# ScMn2CuS4 (P4/mmm): the pressure that gives the wanted maximum atomic spin moment

Calculations with PBE in GPAW are used to find the pressure at which ScMn2CuS4 (P4/mmm) has a maximum atomic spin moment of 1.248 μB, to within 0.010 μB. Calculations are available for 0, 2, 4 and 8 GPa only.

At 0 GPa, the first run yields 1.311 μB.

Since the value at the extreme setting was already too high, the search is limited to the settings on one side. 2 GPa is tried next and gives 1.253 μB. With this, the tolerance is satisfied. In total, two runs were made.